## Which strain along [001] under uniaxial stress gives Fe (bcc) the wanted volume per atom

For Fe (bcc), we look for the strain along [001] under uniaxial stress at which the volume per atom equals 11.31 Å³ to within 0.01 Å³. Each run uses PET-OMat-S in UPET. Calculations can be done at -2.4, -1.2, 0, +1.2 and +2.4 % only, which sets the resolution of the answer.

Starting from -1.2 %, the calculation returns 11.33 Å³.

The value so far is too high. Since stretching a crystal usually gives it more volume, the next run moves to -2.4 %. It gives 11.27 Å³.

Neither -2.4 % nor -1.2 % meets the tolerance, although the target of 11.31 Å³ lies between their results and the two settings are neighbours. The closest result is 11.33 Å³, from -1.2 %. Drawing a straight line between both results gives about -1.6 % for the target.